Finding the biaxial strain in the (001) plane that gives LaAlSi (I4_1md) the wanted in-plane stress

For LaAlSi (I4_1md), I'm looking for the biaxial strain in the (001) plane that gives an in-plane stress of -1.3 GPa ± 0.2 GPa, using SevenNet-0 in SevenNet 0.13.0. For this check, the available settings are -2.4, -1.2, +1.2 and +2.4 %, so the answer has to come from one of those.

The first calculation, at +1.2 %, gives 1.2 GPa. The value so far is too high. Since more stretching needs more tensile stress, the next run goes to -2.4 %, which gives -2.6 GPa. A linear estimate gives about -1.2 %. The closest available setting is -1.2 %, with -1.3 GPa. This one is inside the tolerance, and the search ends with three runs.